From 9 crystals that contain selenium, a crystal is to be identified whose formation energy is −1.492 eV/atom, within 0.030 eV/atom. The formation energy is obtained one candidate at a time from PBEsol calculations in VASP 6.6.1.

Already known for all candidates is the mean atomic mass, listed in the table below.

```
candidate	structure	mean atomic mass (u)
Zn10TeSe3S6	P1	61
NbAlSe2O2	Cmmm	52
Cs2TiAg2Se4	P4_2/mcm	94
Na4Ag3AuTe2Se2	Fmm2	85
Ta2Se5	Pmmn	108
CdHg3SeS3	Amm2	111
Cd10Te8SeS	Pm	113
PdSeS	Pca2_1	72
HgCdSe2	Cm	118
```

The choice is guided by earlier results for crystals that contain selenium: where the mean atomic mass is higher, the formation energy is mostly higher as well.

Starting with PdSeS, the calculated formation energy is −0.297 eV/atom. The value is too high. Taking NbAlSe2O2 next, whose mean atomic mass is 52 u and thus lower, gives −1.496 eV/atom. This crystal is therefore the one sought, and the search ends.